What pressure gives Al2Ga2Sb3P (Amm2) a lattice parameter a of 4.214 Å, within 0.002 Å? PET-MAD-S 1.6 calculations in UPET 0.3.1 provide the answer. The choice is limited to 0, 0.5, 1 and 1.5 GPa, since runs are possible only there.

A first run at 1.5 GPa yields 4.191 Å. So far the result is too low, and pressure usually shortens the lattice parameters. The search therefore continues with 1 GPa, giving 4.203 Å. Through the last two results, a straight line meets the target at about 0.54 GPa, so the next run is at 0.5 GPa. It gives 4.215 Å. This meets the target of 4.214 Å within the tolerance after three runs.

The complete set of runs, in chronological order, is given in the table.

| pressure (GPa) | a (Å) |
|---|---|
| 1.5 | 4.191 |
| 1 | 4.203 |
| 0.5 | 4.215 |